## Finding the thickness of a film with (110) faces at which Fe3Si (Fm-3m) reaches a target net spin moment per atom

Question: at which thickness of a film with (110) faces does the net spin moment per atom of Fe3Si (Fm-3m) reach 1.683 μB, within 0.010 μB? Calculations with PBE in the unnamed plane-wave code answer it. Runs are possible only at 4, 5.9, 7.9 and 9.9 Å.

We start at 9.9 Å and get 1.423 μB. The first run sits at an end of the available range, and its value is too low. This leaves settings on one side only. The next run uses 5.9 Å and gives 1.545 μB. The direction is right, but the step is too short. At 4 Å, the value becomes 1.689 μB. That is within the tolerance. The search ends after three runs.